The mean nearest-neighbour distance of TiNbCu2 (Pmm2) depends on the pressure. Which pressure gives 2.6740 Å, within 0.0030 Å? PBE calculations in GPAW 26.7.0 are used to find out. Runs are available only at 0, 2, 4 and 8 GPa.

First run: 0 GPa, giving 2.7044 Å.

Current value: too high. It is known that pressure usually brings the atoms closer together. That points to 2 GPa, which gives 2.6887 Å.

A linear estimate from the last two runs puts the target at about 3.9 GPa. The next run is at 4 GPa, the nearest setting. Result: 2.6747 Å.

This meets the target of 2.6740 Å. No further runs.